We search 14 crystals of four elements for a shear modulus of 14.6 GPa, allowing 3.0 GPa. The candidates are calculated one after another with PET-OMat-S, using UPET.

From earlier calculations we know the volume per atom of each candidate. These values are collected below.

```
candidate    structure  volume per atom (Å³)
NiPd2WSi2         P3m1                 13.71
Co2Ni2Pd3Pt       Amm2                 13.25
TiAlCoCu          P4mm                 13.14
Fe12SnPbBi2      P-6m2                 15.09
Li2HfNiS4         P2/m                 17.11
HfNb2MoN4         P2/m                 11.09
Ba2TiMoO6        Fm-3m                 13.63
AlGaIn2Sb4          Cm                 33.24
Ca2TiNiO6       P4/mmm                 11.13
Cd6Te3SeS2        P31m                 31.69
Mn2Fe2CoNi        P4mm                 11.67
Y3ScPt4Bi4       P-43m                 25.02
Ca2TaVO6        P4/mmm                 12.55
ZnHg4Te3S2         R3m                 31.36
```

The choice is guided by earlier results for crystals of four elements, in which a larger volume per atom mostly comes with a lower shear modulus.

We begin with Ba2TiMoO6. Its shear modulus comes out as 89.2 GPa.

Since the value is too high, we choose ZnHg4Te3S2, whose volume per atom is larger, at 31.36 Å³. Its result is 15.2 GPa.

With 15.2 GPa, ZnHg4Te3S2 meets the target. In all, two runs were needed.